Which biaxial strain in the (001) plane gives LiZnP (half-Heusler) an in-plane stress of 2.7 GPa, to a tolerance of 0.3 GPa? Runs with PBE in Quantum ESPRESSO 7.5 settle the question. The settings open to calculation are restricted to -2, -1, +1 and +2 %.

The first calculation, at −2 %, yields −3.1 GPa. Given that more stretching needs more tensile stress, a value that is too low points towards +1 %. The run at that setting gives 1.3 GPa.

From the last two runs, a linear estimate puts the target at about +2.0 %. At +2 %, the nearest setting to this, the result is 2.6 GPa. This falls within the tolerance of the target, so the search ends.

All runs are summarised in the table below, in chronological order.

| strain (%) | in-plane stress (GPa) |
|---|---|
| −2 | −3.1 |
| 1 | 1.3 |
| 2 | 2.6 |